We screen 12 films with (10-11) faces for an ionisation energy of 7.04 eV, allowing 0.10 eV, with sequential PBEsol calculations in the unnamed code.

We list the band gap of all candidates, taken from earlier calculations, in the table below.

```
candidate        crystal structure                    film  band gap (eV)
GaInO3(10-11)                  R-3                   8.6 Å           1.22
SrTa2O6(10-11)               P-31m                  10.4 Å           4.31
BaCd2As2(10-11)              P-3m1                  10.4 Å           0.33
ZrGe2O6(10-11)               P-31m                  12.4 Å           3.19
CdTiO3(10-11)                  R-3                   8.7 Å           2.69
Mg3P2(10-11)                 P-3m1                  12.5 Å           1.36
TeS2(10-11)                      –  10 Å, S at the surface           0.32
Hf2CN4(10-11)                P-3m1                  11.3 Å           2.69
MgZn2N2(10-11)               P-3m1                  10.2 Å           0.25
ZnGeO3(10-11)                  R-3                   4.1 Å           2.24
GeO2(10-11)                 P3_121                   3.4 Å           0.89
CaSnO3(10-11)                  R-3                  18.2 Å           2.17
```

Earlier results for films with (10-11) faces show that those with a larger band gap mostly have a higher ionisation energy, and this guides the choice of candidates.

1. MgZn2N2(10-11) comes first, with a calculated ionisation energy of 3.84 eV.
2. The value falls short of the target. We therefore choose SrTa2O6(10-11), whose band gap is larger at 4.31 eV, and obtain 7.18 eV.
3. This is too high, so we turn to a crystal with a smaller band gap: ZrGe2O6(10-11), with a band gap of 3.19 eV, gives 7.12 eV.

The value matches the target of 7.04 eV within the tolerance, so this crystal ends the search after three runs.